Finding the share of S replaced by Te that gives HfSnS4 (P2/m) a chosen mean nearest-neighbour distance

The question is which share of S replaced by Te brings the mean nearest-neighbour distance of HfSnS4 (P2/m) to 2.58 Å, within 0.01 Å. Runs with r2SCAN+D3(BJ) in GPAW are used to find it. The available runs cover the settings 0, 25, 50, 75 and 100 %. No other setting can be run.

The initial setting is 0 %. It gives 2.54 Å. The first run was made at an extreme setting. Its result was too low. This left only the settings on one side as candidates. The next choice was 50 %, which gave 2.68 Å. A linear estimate from the last two results points to about 14 %. The run at 25 %, the closest available setting, gives 2.60 Å. The target of 2.58 Å is not reached within the tolerance by any available setting. It lies between the results for 0 % and 25 %, which are neighbours in the range. The result for 25 % is nearer, at 2.60 Å. A linear estimate puts the target at about 17 %.